Among 11 crystals of space group I-4m2, we look for a minimum direct gap of 1.488 eV, within 0.050 eV, by computing one candidate at a time with PBEsol+D3(BJ) in SIESTA 5.4.2. The candidates and their known mean atomic mass are as follows.

```
candidate	mean atomic mass (u)
ZnCd4Se5	91
Al3Ga2As5	60
Al5As2P3	38
Cd4HgSe5	105
Zn4CdSe3S2	67
AlGa2As2P	58
Al3Ga2Sb5	83
Al3Ga2P5	38
Al2BAs3	48
SiO2	20
Al2InN3	35
```

The choice of candidates follows a trend seen in earlier results for crystals of space group I-4m2. In these, a higher mean atomic mass usually comes with a smaller minimum direct gap.

Our first calculation, for ZnCd4Se5, gives 0.770 eV. The result lies below the target, which points to Al3Ga2Sb5 with its lower mean atomic mass of 83 u. It yields 0.760 eV. The rule of thumb fails for Al3Ga2Sb5, whose result lies further from the target. The mean atomic mass alone thus does not determine the result, and we continue. To bring the value up, we move to Zn4CdSe3S2, which has a lower mean atomic mass (67 u). Its result is 1.422 eV. A straight line through the last two results puts the target at a mean atomic mass of about 65 u. Of the remaining candidates, Al3Ga2As5 comes closest (60 u) and gives 1.264 eV. With Al3Ga2As5, the value moves the wrong way, which shows that factors besides the mean atomic mass matter. We proceed with further candidates. A lower mean atomic mass should raise the result, so we calculate AlGa2As2P, with 58 u, and find 1.488 eV. This crystal is therefore the one we look for, and the search ends.